Problem: at which biaxial strain in the (100) plane does the volume per atom of Hf2SiGeO8 (I-4) reach 9.99 Å³, to within 0.02 Å³? This is answered by calculations with PBE in VASP 6.6.1. Restrict the search to -2, -1, 0, +1 and +2 %, since these are the only settings at which runs can be carried out.

We start at −1 % and obtain 10.10 Å³.

The current result is too high. Given that stretching a crystal usually gives it more volume, −2 % is the sensible next choice, and it yields 9.98 Å³.

This is within the tolerance of the target, so the search ends here.

Interpolation between the runs puts the exact value of 9.99 Å³ at about −1.92 %.